This search looks for the biaxial strain in its plane that brings the mean nearest-neighbour distance of ZrHf3TeSe7 (single layer) to 2.707 Å, within 0.002 Å, using PET-OMat-S in UPET. Runs are possible only at 0, +1.2, +2.4 and +4.8 %.

Run one is at 0 % and gives 2.698 Å.

Next run: +1.2 %, chosen because the value is too low and stretching a crystal usually moves its atoms apart. It gives 2.707 Å. The search ends with this run, as the result lies within the tolerance.